The question is at which strain along [11-20] under uniaxial stress the density of SiSn3O8 (R-3) reaches 6.81 g/cm³, within 0.01 g/cm³. Calculations with MACE-MPA-0 in MACE 0.3.16 answer it. Calculations are available only at 0, +1, +2 and +3 %, so the answer must be chosen from these settings.

At 0 %, the starting point, the result is 6.84 g/cm³. The value so far is too high. Since stretching a crystal usually lowers its density, the next run uses +1 %, which gives 6.81 g/cm³. With this result inside the tolerance, the search stops.